Using share of Ti replaced by Sn to adjust the density of TiO2 (rutile)

The question is this. At which share of Ti replaced by Sn does the density of TiO2 (rutile) reach 6.794 g/cm³, within 0.100 g/cm³? We answer it with calculations using PBEsol in VASP 6.6.1. The available settings are limited to 0, 25, 50, 75 and 100 %. Other settings cannot be computed.

The first run, at 25 %, gives 4.987 g/cm³. The result is too low, but one point alone does not show the direction. A second run at 75 % gives 6.258 g/cm³. A straight line through the last two runs reaches the target at about 96 %. The nearest available setting is 100 %, which gives 6.830 g/cm³. This meets the target of 6.794 g/cm³ within the tolerance. The search took three runs.